**Crystals that contain magnesium: selection by effective electron mass**

The effective electron mass of 15 crystals that contain magnesium is calculated one by one with PBE+D3(BJ) (CP2K 2026.2) until one reaches 0.146 mₑ within 0.010 mₑ. Before the runs, all structures had been relaxed with PBE.

Known values of minimum direct gap from previous calculations, per candidate:

```
candidate	structure	minimum direct gap (eV)
MgZn4CdO6	Cm	0.743
Ca2MgZn3O6	R3	1.718
SrMg2Sb2	P-3m1	1.502
MgZn2CdTe4	Cm	1.055
SrMg2As2	P-3m1	1.439
BaSr2MgGe2O8	P-3m1	3.662
Li6MgO4	P6_3mc	4.232
Mg6SeS5	P3m1	2.656
SrMg2P2	P-3m1	2.130
Mg3ZnO4	Pmmm	3.149
MgCd4Se5	R3m	0.710
Mg3Zn2O5	C2/m	3.026
MgZn2Cd3O6	Cm	0.371
MgCdSn2O6	R3	1.677
Mg4SiSnO8	F-43m	3.169
```

Earlier results for crystals that contain magnesium show that a larger minimum direct gap mostly goes with a larger effective electron mass. This guides the choice of candidates here. The first candidate, SrMg2P2, gives 0.376 mₑ. Above target. The next candidate, MgZn2Cd3O6, has a smaller minimum direct gap of 0.371 eV and returns 0.112 mₑ. Linear estimate puts the minimum direct gap at about 0.598 eV, so MgCd4Se5 (0.710 eV) is next. It gives 0.077 mₑ. Away from the target with MgCd4Se5, contrary to what minimum direct gap suggested. Continuing the search. To bring the result up, SrMg2As2 is calculated next, with a larger minimum direct gap of 1.439 eV. It gives 0.351 mₑ. A line through the last two points gives minimum direct gap near 0.894 eV. MgZn4CdO6, at 0.743 eV, is nearest. Result 0.153 mₑ. Accepted as the crystal looked for. Total: five runs.